Using PBEsol in GPAW 26.7.0, we calculate the net spin moment per atom of 12 films with (101) faces one by one until one comes within 0.05 μB of 0.32 μB. The table below lists the density of states near the Fermi level for each candidate, as found in earlier calculations.

| candidate | crystal structure | film | DOS within 0.2 eV of the Fermi level (states/eV per atom) |
|---|---|---|---|
| CsFe2As2(101) | I4/mmm | 3.6 Å | 0.70 |
| Fe3Ni5Pt2(101) | – | 10 Å, Pt at the surface | 0.85 |
| CaCo2As2(101) | I4/mmm | 7.4 Å | 0.60 |
| BaCo2As2(101) | I4/mmm | 3.7 Å | 0.99 |
| SrFe2As2(101) | I4/mmm | 11.1 Å | 0.65 |
| VSb2(101) | I4/mcm | 6.3 Å | 0.76 |
| LaMn2Ge2(101) | I4/mmm | 11.3 Å | 0.75 |
| CsMn2P2(101) | I4/mmm | 10.9 Å | 0.61 |
| Co10B3P2(101) | – | 8 Å, P at the surface | 1.00 |
| FePt(101) | P4/mmm | 4.4 Å | 0.97 |
| Cu3SO2(101) | – | 8 Å, S at the surface | 0.43 |
| LaMn2Si2(101) | I4/mmm | 3.7 Å | 0.85 |

For films with (101) faces, earlier results suggest that the density of states near the Fermi level and the net spin moment per atom tend to rise together: a higher density of states near the Fermi level mostly means a larger net spin moment per atom. That guides which candidate to try.

1. Starting with CsFe2As2(101), we get 0.87 μB.
2. The result is above the target, so we move to a lower density of states near the Fermi level and try CaCo2As2(101), at 0.60 states/eV per atom. It gives 0.00 μB.
3. A linear estimate based on the last two results lands at a density of states near the Fermi level of about 0.64 states/eV per atom. The nearest remaining candidate, SrFe2As2(101) (0.65 states/eV per atom), gives 0.34 μB.

So this crystal matches within the tolerance, and the search stops here.